Consider 8 crystals that contain carbon. Using LDA in Quantum ESPRESSO, we calculate the minimum direct gap candidate by candidate until one reaches 2.12 eV within 0.10 eV. The calculations were done on structures relaxed beforehand with a separate method, PBE.

We begin with the mean atomic mass, already known for each candidate and collected in the table.

```
candidate,mean atomic mass (u)
GeSiC2 (R3m),31.2
BaCO3 (R3m),39.5
Rb2PdC2 (P-3m1),60.3
SiSnC2 (R3m),42.7
SiCO4 (C2),17.3
Si2CN4 (Aea2),17.7
K2PtC2 (P-3m1),59.5
SrCO3 (Pnma),29.5
```

Earlier results for crystals that contain carbon show that mean atomic mass and minimum direct gap mostly move in opposite directions, so that a higher mean atomic mass tends to go with a smaller value of minimum direct gap. We use this to guide the choice among the candidates.

For Rb2PdC2, our first candidate, the result is 1.47 eV.

The value lies below the target, so the next candidate should have a lower mean atomic mass. We take K2PtC2, with 59.5 u, and obtain 0.88 eV.

The step to K2PtC2 went against the rule of thumb and away from the target. The mean atomic mass alone does not settle the matter, so we go on. We are below the target and therefore move to a lower mean atomic mass. For SiSnC2, at 42.7 u, we find 2.16 eV.

The result meets the condition, so this is the crystal sought, found after three runs.